This search runs through 9 films with (001) faces, one calculation at a time, until one has an ionisation energy of 9.34 eV, within 0.10 eV. All calculations use HSE06 in VASP. Before these calculations, each structure was relaxed with another method, PBEsol. Previous calculations have established the band gap of every candidate. These values are collected in the following table.

```
candidate       crystal structure                              film  band gap (eV)
SiGeSn(001)                  C2/m                  10.6 Å, H-capped           1.55
TiO2(001)                    Pbcn                            12.2 Å           3.94
Rb2KI3(001)                     –           10 Å, Rb at the surface           4.95
Ge2SnO6(001)                 C2/c                             5.3 Å           2.67
GeSnO4(001)                P2_1/c                             9.8 Å           2.20
CdS(001)                rock salt                             5.4 Å           1.90
RbHfAgTe3(001)             P2_1/m                            10.0 Å           1.48
SiGe2H(001)                     –  10 Å, H-capped, H at the surface           1.65
SiO2(001)                P4_12_12                             7.0 Å           5.32
```

Earlier results for films with (001) faces show that those with a larger band gap mostly have a higher ionisation energy as well. This trend guides the choice among the candidates.

1. The calculation for CdS(001), the first candidate, gives 5.84 eV.
2. The last result lies below the target, which calls for a larger band gap. The candidate Rb2KI3(001), at 4.95 eV, yields 6.16 eV.
3. This is too low, so the next candidate should have a larger band gap: SiO2(001), with 5.32 eV. It gives 9.29 eV.

The target of 9.34 eV has now been reached closely enough, and this crystal ends the search after three runs.